In this exercise we look for the pressure at which SiGe2C (Pmm2) has a density of 4.761 g/cm³, within 0.020 g/cm³. The calculations are done with PBEsol in GPAW. In this exercise the calculations can be carried out only at the settings 0, 3, 6, 9 and 12 GPa, so the answer must be chosen from among these values.

Starting at 6 GPa, we find 4.864 g/cm³.

So far the value is too high. Since pressure raises the density, the next setting should lie on the side that corrects this, and we therefore try 3 GPa, which gives 4.747 g/cm³.

The run at 3 GPa gives 4.747 g/cm³, which is close enough to 4.761 g/cm³, so the search ends after two runs.

To hit 4.761 g/cm³ exactly, interpolation between the runs suggests a setting of about 3.36 GPa.